Out of 10 films that contain platinum, which one has a surface energy of 2.4 J/m², within 0.1 J/m²? We calculate surface energy one candidate at a time with EAM in LAMMPS 22 Jul 2025. For each candidate, the mean nearest-neighbour distance is already known from earlier calculations, as shown in the table.

| candidate | crystal structure | film | mean nearest-neighbour distance (Å) |
|---|---|---|---|
| Cu2AgPt(110) | Pmm2 | 6.6 Å | 2.56 |
| Ni2PdPt(110) | Pmmm | 6.5 Å | 2.54 |
| AgPt(11-20) | WC type | 7.0 Å | 2.64 |
| FePt(110) | P4/mmm | 5.7 Å | 2.57 |
| CuAu2Pt3(100) | C2/m | 8.5 Å | 2.64 |
| FeCo2Pt(010) | C2/m | 6.4 Å | 2.49 |
| Cu3AgPt2(010) | Amm2 | 7.4 Å | 2.59 |
| FeNi2Pt(110) | Imma | 4.2 Å | 2.49 |
| Pt3W(100) | I4/mmm | 5.9 Å | 2.72 |
| AuPt(110) | P4/mmm | 12.1 Å | 2.74 |

For films that contain platinum, a larger mean nearest-neighbour distance has mostly gone with a lower surface energy in earlier results, so that's a useful guide here. The first candidate is FePt(110), which gives 2.7 J/m². Too high. Next is CuAu2Pt3(100), whose mean nearest-neighbour distance is larger at 2.64 Å, and it gives 1.9 J/m². Fitting a straight line through the last two results, we'd want a mean nearest-neighbour distance of roughly 2.60 Å. Cu3AgPt2(010) comes closest among the rest at 2.59 Å. It gives 1.9 J/m². So here's where we ended up after three runs. Going by the results and the rule we searched with, the crystal we want should have a mean nearest-neighbour distance between 2.57 Å and 2.59 Å. None of the candidates we haven't tried falls in that window, though. The closest we got was FePt(110), at 2.7 J/m².